The biaxial strain in the (0001) plane at which the density of CoRu6Mo3 (P3m1) reaches 11.65 g/cm³, within 0.02 g/cm³, is sought here by calculations with PBEsol in the unnamed plane-wave code. The settings considered here are restricted to -2.25, -1.5, -0.75 and 0 %.

An initial run is made at 0 % and results in 11.55 g/cm³.

It is known that stretching a crystal usually lowers its density. With the current value too low, the calculation was therefore repeated at -1.5 %, which yielded 11.78 g/cm³.

A straight line through the last two runs reaches the target at about -0.65 %. The nearest available setting, -0.75 %, gives 11.66 g/cm³.

The result is therefore sufficiently close to the target of 11.65 g/cm³, and no further runs were needed.